Runs with PBE in VASP are used to find the pressure at which LuNbSiGeO8 (I-4m2) reaches a static permittivity of 16.3. A deviation of up to 0.1 is accepted. Calculations are available only at 0, 2, 4 and 8 GPa.

The first run is at 0 GPa. It gives 17.3.

The first run used an extreme setting. Its value was too high. Only settings on one side remain. The next run uses 2 GPa. It gives 16.7.

A straight line through the last two runs reaches the target at about 3.3 GPa. The nearest available setting is 4 GPa. It gives 16.3.

The target of 16.3 is met at 4 GPa, with 16.3. In total, three runs were needed.